**Search over pressure for a target density in NbWMo2Se8 (P3m1)**

Using PBE+D3(BJ) in GPAW, the pressure is varied until the density of NbWMo2Se8 (P3m1) lies within 0.04 g/cm³ of 8.10 g/cm³. Runs are possible at 0, 2, 4, 6 and 8 GPa only, so the answer has to be one of these settings.

The first run, at 0 GPa, gives 7.60 g/cm³. With the value too low, the choice of the next setting follows from the fact that pressure raises the density. It is 2 GPa, with a result of 7.87 g/cm³. Drawing a straight line through the last two results puts the target at about 3.7 GPa. Of the available settings, 4 GPa is nearest, and it gives 8.09 g/cm³. With this value inside the tolerance, the search stops after three runs.